### Determination of the pressure that gave Ba3ZrSn2O9 (P4/mmm) the wanted density

Calculations with PBEsol in VASP were run to find the pressure that brought the density of Ba3ZrSn2O9 (P4/mmm) to 7.00 g/cm³ within 0.02 g/cm³. Runs were restricted to 0, 2, 4, 6 and 8 GPa.

The first run, at 0 GPa, gave 6.83 g/cm³. It was known that pressure raises the density. As the current value was too low, the search moved to 2 GPa, which gave 6.92 g/cm³.

A straight-line estimate through the last two results gave roughly 3.8 GPa. Rounded to the nearest available setting, 4 GPa, this yielded 7.00 g/cm³. That value lay within the tolerance, and the search was closed.

A complete log of the runs, in order of execution, follows.

| pressure (GPa) | density (g/cm³) |
|---|---|
| 0 | 6.83 |
| 2 | 6.92 |
| 4 | 7.00 |